## Determination of the share of Mg replaced by Cd yielding a specified lattice parameter a for MgO (rock salt)

The question is at which share of Mg replaced by Cd the lattice parameter a of MgO (rock salt) comes to 4.775 Å, within 0.020 Å. It was answered by calculations with PBE using SIESTA. Runs are restricted to the settings 0, 25, 50, 75 and 100 %.

The search was begun at 25 %, where 4.460 Å was obtained. As the value was too low and the direction of change was not yet known, a second run was made at 75 %. It gave 4.692 Å.

A linear estimate from the last two runs places the target near 93 %. The run was made at 100 %, the closest setting available, and gave 4.775 Å. As this falls within the tolerance, no further settings were examined.